The task: find the share of Ta replaced by W at which Ta (bcc) has a Young's modulus of 156.2 GPa, give or take 10.0 GPa. Calculations with PET-MAD-S 1.6, run in UPET, will answer it. In this tutorial, the only settings we can run are 0, 25, 50, 75 and 100 %.

Starting at 25 %, the result is 117.8 GPa. That is too low. With only one run, we do not yet know which way to go, so a second run is made at 0 %. It gives 98.6 GPa. Using a straight line through the two latest results, the estimate is about 75 %. The closest setting we can use is 75 %, and it yields 275.9 GPa. Between 25 % and 75 % the result crosses the target. A run at 50 %, inside that range, gives 156.8 GPa. That is within the tolerance of the target, so the search is finished. An interpolation between the runs suggests that exactly 156.2 GPa lies at about 49.6 %.